### Selecting one of the crystals of two elements by its mean nearest-neighbour distance

The mean nearest-neighbour distance is to be calculated with SevenNet-l3i5 in SevenNet, one crystal at a time, until one of 9 crystals of two elements is found with a value of 2.46 Å, within 0.01 Å. The mean atomic mass of each candidate is already known and is listed below.

| candidate | structure | mean atomic mass (u) |
|---|---|---|
| TaMo3 | P4/mmm | 117 |
| SiGe | Imm2 | 50 |
| Si7Sn9 | P3m1 | 79 |
| Nd3Tl | Cu3Au type | 159 |
| AuPb4 | Fd-3m | 205 |
| Fe5Ni | Cmmm | 56 |
| Co3Ni5 | P2/m | 59 |
| MnP | Pnma | 43 |
| MnFe2 | CdI2 type | 56 |

A guide for the search comes from earlier results for crystals of two elements. Within this group, a higher mean atomic mass mostly goes with a larger mean nearest-neighbour distance.

The first candidate is MnFe2, with a mean nearest-neighbour distance of 2.42 Å.

The value is too low, so the search turns to a higher mean atomic mass: Co3Ni5, at 59 u, gives 2.46 Å.

The deviation is within the tolerance. The crystal sought has therefore been found after two runs.